At what share of O replaced by Se does the mean nearest-neighbour distance of BaO (rock salt) reach 3.17 Å within 0.03 Å? Runs with PBEsol in Quantum ESPRESSO settle this. Calculations are available only at 0, 25, 50, 75 and 100 %, so the answer must be chosen from these settings.

The search begins at 0 % with a value of 2.76 Å. A value below the target at the extreme first setting leaves only the settings on one side. Of these, 50 % comes next and yields 3.08 Å. A linear estimate places the target at about 64 %. At 75 %, the nearest available setting, the result is 3.19 Å. The target of 3.17 Å is thereby reached within the tolerance, after three runs in total.